This entry searches for the strain along a shortest lattice vector under uniaxial stress at which the mean nearest-neighbour distance of WS2 (single layer) is 2.433 Å, allowing 0.001 Å. GFN1-xTB calculations in tblite supply the values. The setup allows runs at 0, +1.5, +3 and +6 %, with no settings in between or beyond these.

The run at 0 % comes out at 2.417 Å.

So far the result is too low. It is known that stretching a crystal usually moves its atoms apart. That points to +3 % as the next setting, and it gives 2.423 Å.

The direction was right, the step too short. At +6 % the value is 2.434 Å.

This meets the target of 2.433 Å within the tolerance, which ends the search.